We calculate the ionisation energy of 9 films that contain aluminium one after another, with HSE06 in VASP 6.6.1, until one lands within 0.08 eV of 7.54 eV. A prior relaxation with PBEsol supplies the structures used here. Earlier calculations give the band gap of each candidate:

```
candidate,crystal structure,film,band gap (eV)
AlInSbP(11-20),P3m1,8.5 Å,2.0
Al3As2P(100),I-4m2,9.9 Å,1.4
Al4AsP3(010),Cm,5.9 Å,1.0
Al3AsP2(100),Imm2,5.9 Å,1.0
AlGa2Sb3(100),Imm2,8.7 Å,1.3
InAlN2(110),I-42d,10.0 Å,2.1
Al2O3(010),Pbcn,9.6 Å,4.2
Al2S3(0001),R-3c,10.9 Å,2.2
AlGa2As3(11-20),P3m1,6.0 Å,0.8
```

For films that contain aluminium, earlier results link a larger band gap to a higher ionisation energy in most cases. The search uses this to pick candidates.

The candidate InAlN2(110) goes first and gives 6.05 eV. That is too low, so the next candidate has a larger band gap: Al2O3(010), at 4.2 eV. It gives 7.56 eV. This crystal meets the target of 7.54 eV. The search ends after two runs.